The question here is at which strain along [100] under uniaxial stress the mean nearest-neighbour distance of GaIn2Sb2As (Pmn2_1) comes to 2.6245 Å, to within 0.0007 Å. Calculations with r2SCAN in VASP are used to find it. Keep in mind that runs are possible at -1.2, 0, +1.2 and +2.4 % and at no other settings.

We start with 0 % and obtain 2.6223 Å. The result is too low. Physics helps with the next choice here: stretching a crystal usually moves its atoms apart. Following this, we move to +1.2 %, which gives 2.6258 Å. No available setting meets the target of 2.6245 Å. It lies between the results for the neighbouring settings 0 % and +1.2 %, yet both miss it by more than the tolerance. The best we can offer is +1.2 %, which gives 2.6258 Å, and a linear interpolation puts the target at roughly +0.8 %.